Among 13 crystals of three elements, one with a density of 7.141 g/cm³, within 0.200 g/cm³, is sought. Calculations with PBE+D3 in CP2K 2026.2 are run one candidate at a time.

The mean atomic mass is known for all candidates. It is listed below.

\begin{tabular}{lrr}
\hline
candidate & structure & mean atomic mass (u) \\
\hline
MgZn2Se3 & Imm2 & 65.33 \\
SrAu2O4 & I4\_1/a & 77.94 \\
GaAlP2 & P3m1 & 39.66 \\
Ag2IBr & Imm2 & 105.64 \\
GaIn2P3 & Imm2 & 65.38 \\
GaAlAs2 & P3m1 & 61.64 \\
Zn3GeO4 & Cm & 41.60 \\
Ga3InSb4 & Amm2 & 101.38 \\
GeSiC2 & R3m & 31.18 \\
Si4PbC5 & R3m & 37.96 \\
K5NaSe3 & P-62m & 50.60 \\
GaAlSb2 & P3m1 & 85.06 \\
BiSbTe2 & P3m1 & 146.48 \\
\hline
\end{tabular}

Among crystals of three elements, a higher mean atomic mass mostly goes with a higher density. This follows from earlier results and guides the search. The first candidate is Ga3InSb4. Its density comes out at 5.378 g/cm³. The result is below the target. The next choice is BiSbTe2, with a higher mean atomic mass of 146.48 u. It gives 7.218 g/cm³. The value fits the target within the tolerance. The search ends after two runs.